At which biaxial strain in the (001) plane does the volume per atom of ZnTe (zinc blende) reach 27.70 Å³, within 0.02 Å³? We answer this with calculations using bond-order in LAMMPS. One practical point before we go on: calculations can be done only at 0, +0.8, +1.6 and +2.4 %.

At +2.4 %, the first calculation gives 27.86 Å³.

Our result is too high, so we need to move the setting. We know that stretching a crystal usually gives it more volume. That points us to +1.6 %, which gives 27.71 Å³. That is close enough to the target of 27.70 Å³, so the search stops here after two runs.